Runs with LDA in CP2K are used to find the pressure that brings the change in volume per atom of Sc2GeTe2Se2 (R-3m) to -3.71 %, within 0.40 %. Calculations are available only at 1, 2, 3 and 4 GPa.

Starting at 3 GPa, the value is -8.61 %.
This is too low, and one run does not show which way to go, so a second run follows at 4 GPa. It gives -10.59 %.
A linear estimate from the last two runs puts the target near 0.5 GPa. The closest available setting is 1 GPa, which gives -3.54 %.
That lies close enough to the target of -3.71 %, and the search stops here.